### Which of the crystals of space group P-6m2 that contain bismuth reaches a target density

The target is a density of 15.301 g/cm³, with a tolerance of 0.300 g/cm³. We compute candidates from 14 crystals of space group P-6m2 that contain bismuth one after the other, using PBEsol in VASP.

The following table gives the known mean atomic mass of each candidate:

```
candidate   mean atomic mass (u)
Ca3BiAs2P                     73
Y2BiP3                        80
Na6BiP                        47
GaInBi2O6                     70
Zn4Bi3Sb                     126
InAu4Bi                      185
Na6BiSb                       59
Pd4Bi3Sb                     147
Nd2GaAu2Bi                   160
In7Bi                        127
Na6BiAs                       53
Na6BiN                        45
Ba6AgBiN2                    117
In2Bi3Sb                     163
```

Among crystals of space group P-6m2 that contain bismuth, a higher mean atomic mass mostly goes with a higher density, according to earlier results. We use this to pick the next candidate.

Candidate one is Na6BiSb, which yields 3.284 g/cm³.

Too low. Next comes InAu4Bi, with a higher mean atomic mass of 185 u. We obtain 15.301 g/cm³.

With its value inside the tolerance around the target of 15.301 g/cm³, this crystal completes the search after two runs.